The question addressed was which of 10 crystals of space group R-3m that contain oxygen attains an effective electron mass of 0.541 mₑ, within 0.005 mₑ. The effective electron mass was calculated successively for single candidates, using PBE+D3(BJ) with CP2K.

The candidates are listed below together with their band gap, taken from earlier calculations.

| candidate | band gap (eV) |
|---|---|
| Sr2SeO | 1.88 |
| LiSbO2 | 0.62 |
| RbBiO2 | 0.73 |
| Sr2SO | 2.38 |
| Cs2ZnSeSO6 | 3.31 |
| CsBiO2 | 0.64 |
| Sr2TeO | 0.94 |
| LiBiO2 | 1.13 |
| RbKSn2O3 | 1.01 |
| KBiO2 | 0.85 |

Since, for crystals of space group R-3m that contain oxygen, a larger band gap has mostly been accompanied by a larger effective electron mass in earlier results, candidates are chosen with this in view. The search was started with Sr2TeO. Its effective electron mass was found to be 0.395 mₑ. Since the last result was too low, a candidate with a larger band gap was taken. For Sr2SO (2.38 eV), 0.444 mₑ was obtained. The value falls short of the target. Accordingly, Cs2ZnSeSO6, whose band gap is larger at 3.31 eV, was calculated next and yielded 0.538 mₑ. This crystal meets the tolerance and is recorded as the result of the search, which required three runs.